We had 10 crystals of space group Fd-3m and wanted one with a Debye temperature of 601.9 K, give or take 10.0 K. Each candidate took its own PBEsol calculation in the unnamed code, one after the other.

This was the mean atomic mass we already knew for each candidate:

```
candidate  mean atomic mass (u)
Hf2Sb2O7                  64.77
Y2Mn2O7                   36.33
Lu2Ti2O7                  50.70
Sn2As2O7                  45.39
Si2Sb2O7                  37.43
Sr2NF                     52.06
Lu2Hf2O7                  74.45
LiGa                      38.33
Ti2Sb2O7                  41.02
Lu2Zr2O7                  58.58
```

We relied on a trend from earlier results for crystals of space group Fd-3m: a higher mean atomic mass mostly came with a lower Debye temperature.

1. We picked Sn2As2O7 to start with, and it came out at 506.0 K.
2. To bring the value up, the next pick had a lower mean atomic mass. It was Y2Mn2O7, whose mean atomic mass was 36.33 u, and the result was 679.2 K.
3. Joining the last two results with a straight line, we put the target at a mean atomic mass of roughly 40.37 u. We took Ti2Sb2O7, the closest one left at 41.02 u, and got 538.4 K.
4. Going by a straight line through the two latest results, we wanted a mean atomic mass near 38.90 u. That pointed to LiGa, with 38.33 u, which gave 364.0 K.
5. This time the rule of thumb failed. LiGa took us further from the target, so the mean atomic mass was not all that counted. We kept going. With the result below the target, we chose Si2Sb2O7, which had a lower mean atomic mass at 37.43 u, and got 608.3 K.

This was the crystal we wanted, so we stopped there.